For PdS (P4_2/m), a lattice parameter a of 6.46 Å is targeted, with a tolerance of 0.01 Å. The pressure is varied, and each setting is calculated with r2SCAN in GPAW 26.7.0. The available runs cover the settings 0, 3, 6 and 12 GPa. No other setting can be run.

The search begins at 0 GPa, which gives 6.48 Å. The last result was too high. The correction follows from the fact that pressure usually shortens the lattice parameters. The next run was made at 6 GPa. This gave 6.38 Å. The target falls between the values obtained at 0 GPa and 6 GPa. A run at 3 GPa, which lies in between, gives 6.42 Å. The search ends without a setting that meets the target. The results for the neighbouring settings 0 GPa and 3 GPa enclose the target of 6.46 Å. Both lie outside the tolerance. The better of the two is 0 GPa, which gives 6.48 Å. Interpolating linearly between them gives about 1.0 GPa for the target.